The task is to find the thickness of a hydrogen-capped film with (111) faces at which the band gap of C (diamond) reaches 3.207 eV, within 0.009 eV. Each run is an r2SCAN calculation in VASP 6.6.1. A prior relaxation with PBEsol provided the crystal structures for these calculations. The workflow accepts 6.2, 8.2, 10.3 and 12.3 Å as settings and no others.

At 6.2 Å, the first run yields 3.325 eV.

With the first run at an end of the range and its value too high, only one direction is left to explore. The workflow continues with 8.2 Å: 3.258 eV.

The direction was right, the step too small. Continuing to 10.3 Å gives 3.208 eV.

The result matches the target 3.207 eV within the tolerance, so no further runs are needed.